We look for a crystal among 11 crystals of three elements whose mean nearest-neighbour distance is 2.96 Å, to within 0.05 Å. Each candidate is calculated separately with LDA, using SIESTA 5.4.2.

The table below lists the mean atomic mass of each candidate, which is already known.

| candidate | mean atomic mass (u) |
|---|---|
| VSeS (P6_3mc) | 54 |
| HfSi2O6 (C222) | 37 |
| YSc3Cu4 (Im-3m) | 60 |
| GeSnSb2 (I-42d) | 109 |
| RbNaS (P4/nmm) | 47 |
| Ge2As2O5 (P-3m1) | 42 |
| NbMo3S8 (Imm2) | 53 |
| CdPbS2 (Pmmn) | 96 |
| Mo6SnS8 (R-3) | 63 |
| AlIn2N3 (Imm2) | 50 |
| HfSiO4 (F-43m) | 45 |

For crystals of three elements, earlier results indicate that the mean nearest-neighbour distance is mostly larger when the mean atomic mass is higher. The next candidate is chosen with this in mind.

The first candidate is YSc3Cu4. Its mean nearest-neighbour distance comes out as 2.78 Å.

The value falls short of the target. A candidate with a higher mean atomic mass is Mo6SnS8 (63 u), and its result is 2.41 Å.

Mo6SnS8 does not follow the rule of thumb: its result lies further from the target. This shows that the mean atomic mass is not all that matters. The search continues. We are below the target and go to a higher mean atomic mass: the calculation for CdPbS2, with a mean atomic mass of 96 u, yields 2.71 Å.

We are below the target and go to a higher mean atomic mass: the calculation for GeSnSb2, with a mean atomic mass of 109 u, yields 2.94 Å.

The search is complete: this is the crystal we were after, found after four runs.